Thickness of a film with (010) faces and the ionisation energy of Ba3P4 (Fdd2)

The task is to find the thickness of a film with (010) faces that brings the ionisation energy of Ba3P4 (Fdd2) to 2.655 eV. A deviation of up to 0.004 eV is accepted. We use PBE+D4 in CP2K. These calculations start from structures relaxed beforehand with r2SCAN. The available settings are 4.6, 9.2, 13.8 and 18.3 Å. No others can be used.

We start at 4.6 Å. The result is 2.644 eV. The search started from an extreme setting. That run gave a value that was too low. All remaining settings therefore lie on one side. The next choice was 9.2 Å, which gave 2.653 eV. The value falls within the tolerance. The search took two runs in all.